Searching crystals with the half-Heusler structure for a chosen elastic constant C11

We are looking for a crystal with an elastic constant C11 of 145.4 GPa, within 7.0 GPa, among 13 crystals with the half-Heusler structure. The elastic constant C11 of each candidate is calculated with PET-MAD-S 1.6 in UPET, one by one. We can start from earlier results, which give the following values of formation energy for the candidates.

```
candidate  formation energy (eV/atom)
HfPtSi                        -1.0859
HfRuTe                        -0.6771
KInSn                         -0.1766
ZnAgP                         -0.0140
InCuAu                         0.0080
MgAuSb                        -0.4752
LiAlSn                        -0.2322
AlGaAu                        -0.3468
LiZnP                         -0.6690
CaTlBi                        -0.3151
ScCuSn                        -0.5909
HfPtGe                        -1.0602
YPdGe                         -0.8540
```

Past results for crystals with the half-Heusler structure point the way, since a higher formation energy in these crystals has mostly come with a lower elastic constant C11.

We start with HfPtSi, which comes out at 246.3 GPa. That is too high, so the next pick has a higher formation energy: ScCuSn, at -0.5909 eV/atom. It gives 149.5 GPa. With this result, the search is over: this is the crystal we wanted, found after two runs.